The aim here is to find the pressure at which the mean nearest-neighbour distance of Al3Co2Ag (Cm) reaches 2.4487 Å, within 0.0010 Å. This is done with calculations using PBE in VASP 6.6.1. Calculations can only be carried out at the following settings: 0, 1.5, 3 and 4.5 GPa.

At 4.5 GPa, the first calculation gives 2.4429 Å. Because pressure usually brings the atoms closer together, and the value at this point is too low, it makes sense to move to 1.5 GPa. This run gave 2.4560 Å. Drawing a straight line through the last two results puts the target at about 3.2 GPa. The closest available setting is 3 GPa, and there the value is 2.4492 Å. Since this lies within the tolerance, no further runs are needed.